Which of 14 crystals of space group C2/m has a formation energy of -1.68 eV/atom, within 0.06 eV/atom? The formation energy is calculated for one candidate at a time with HSE06 in the unnamed code.

Values of the mean nearest-neighbour distance, known from earlier calculations, are listed for all candidates below.

```json
[
  {"candidate": "Ca3Nb2O8", "mean nearest-neighbour distance (Å)": 1.936},
  {"candidate": "Sn2Te5", "mean nearest-neighbour distance (Å)": 2.852},
  {"candidate": "NiCuAu2Sn4", "mean nearest-neighbour distance (Å)": 2.620},
  {"candidate": "GeSn2Se4", "mean nearest-neighbour distance (Å)": 2.758},
  {"candidate": "Fe2Ni4Pt3", "mean nearest-neighbour distance (Å)": 2.564},
  {"candidate": "Mg6TeSe5", "mean nearest-neighbour distance (Å)": 2.705},
  {"candidate": "AlGa2Cu3O6", "mean nearest-neighbour distance (Å)": 1.883},
  {"candidate": "AlGa2Au3O6", "mean nearest-neighbour distance (Å)": 1.979},
  {"candidate": "Al2GaInCu4O8", "mean nearest-neighbour distance (Å)": 1.885},
  {"candidate": "Mg6Se5S", "mean nearest-neighbour distance (Å)": 2.674},
  {"candidate": "TiMoSi4", "mean nearest-neighbour distance (Å)": 2.605},
  {"candidate": "SnPb3S4", "mean nearest-neighbour distance (Å)": 2.940},
  {"candidate": "AlGa2Ag3O6", "mean nearest-neighbour distance (Å)": 1.981},
  {"candidate": "Cd5PbS6", "mean nearest-neighbour distance (Å)": 2.684}
]
```

Earlier results for crystals of space group C2/m show that those with a larger mean nearest-neighbour distance mostly also have a higher formation energy. This relation guides the choice of the next candidate.

AlGa2Ag3O6 is calculated first. Its formation energy is -1.53 eV/atom. The result is too high, so a crystal with a smaller mean nearest-neighbour distance is taken next: Al2GaInCu4O8, with a mean nearest-neighbour distance of 1.885 Å. It gives -1.71 eV/atom. This candidate satisfies the target within the tolerance, which completes the search after two runs.